We search 10 films with (110) faces for an ionisation energy of 6.486 eV, within 0.100 eV, running PBE0@PBE in GPAW 26.7.0 on a single candidate at each step. Before these calculations, we relax all crystal structures with PBEsol. Earlier calculations give the band gap of each candidate, as listed below.

| candidate | crystal structure | film | band gap (eV) |
|---|---|---|---|
| GaN(110) | zinc blende | 4.8 Å | 3.1 |
| NaC(110) | I4_1/acd | 9.5 Å | 5.3 |
| SiTe2(110) | I-42d | 11.1 Å | 2.3 |
| ZrHfO4(110) | I4_1/a | 3.6 Å | 6.3 |
| SiS2(110) | I-42d | 9.5 Å | 4.3 |
| AlP(110) | zinc blende | 17.4 Å | 2.5 |
| SiCO4(110) | C222_1 | 13.3 Å | 6.0 |
| SrF2(110) | fluorite | 10.2 Å | 8.2 |
| C(110) | diamond | 7.5 Å, H-capped | 3.6 |
| In2BN3(110) | – | 11 Å, B at the surface | 1.4 |

The choice follows a trend in earlier results for films with (110) faces: where the band gap is larger, the ionisation energy is mostly higher as well. First, we calculate GaN(110) and obtain 6.829 eV. Too high, so we turn to AlP(110), whose band gap of 2.5 eV is smaller. It gives 6.550 eV. This meets the target of 6.486 eV, and the search stops after two runs.